This memo tracks a search on Pb3SeO6 (Cmcm). The pressure is varied until the effective electron mass is 0.504 mₑ within 0.007 mₑ. All runs use r2SCAN+rVV10 in VASP. Results can be obtained only for 0, 1.5, 3 and 6 GPa.

We begin at 0 GPa and get 0.572 mₑ.
Too high on the first run, which used an end setting. The remaining settings all lie on one side. Next: 1.5 GPa. Result: 0.520 mₑ.
The step was too small. Going further, to 6 GPa, gives 0.433 mₑ.
A linear estimate puts the target near 2.3 GPa. The run at 3 GPa, the nearest available, gives 0.484 mₑ.
No setting meets the tolerance. The target 0.504 mₑ lies between the results for 1.5 GPa and 3 GPa, two neighbouring settings. Neither is close enough. The nearest is 1.5 GPa, with 0.520 mₑ. A straight line between the two results reaches the target at about 2.2 GPa.